Calculations with PBE in Quantum ESPRESSO are used to establish the biaxial strain in the (001) plane that gives AlAs (zinc blende) a maximum zone-centre phonon frequency without LO shift of 371.6 cm⁻¹, to within 1.0 cm⁻¹. Runs are limited to the following settings: -4.5, -3, -1.5 and 0 %.

The search is begun at 0 %, where 346.4 cm⁻¹ is found. The first run was made at an extreme of the available settings, and the value obtained was too low. Only the settings on one side therefore remain, and -3 % is taken next. It gives 362.8 cm⁻¹.

From a straight line through the two latest points, the target is expected at about -4.6 %. A run at -4.5 %, the nearest possible setting, gives 371.3 cm⁻¹. The tolerance is met, and no further runs are needed. In all, three runs were made.